There are 10 crystals of three elements. We need one with a bulk modulus of 183 GPa within 7 GPa. Each candidate is run separately with MS2 in VASP 6.6.1. Earlier runs already give the volume per atom for all candidates. See the table.

| candidate | structure | volume per atom (Å³) |
|---|---|---|
| CsPbCl3 | cubic perovskite | 36.38 |
| ScIn3N4 | Pm-3m | 12.33 |
| Sc3InN4 | Pm-3m | 11.76 |
| ScInN2 | P4/mmm | 12.08 |
| CsSnCl3 | cubic perovskite | 34.26 |
| ZrPdSn | half-Heusler | 21.08 |
| CsCdCl3 | cubic perovskite | 29.21 |
| Ca3GeAs | Pm-3m | 32.76 |
| CsGeCl3 | cubic perovskite | 29.18 |
| ZrPtSn | half-Heusler | 21.24 |

Guide for the choice: among crystals of three elements, a larger volume per atom has mostly come with a lower bulk modulus in earlier results.

First candidate: ScInN2. Its bulk modulus is 195 GPa. The result is above target. We move to a larger volume per atom and pick ScIn3N4 (12.33 Å³). Result: 185 GPa. This is the crystal in question, and the search is done.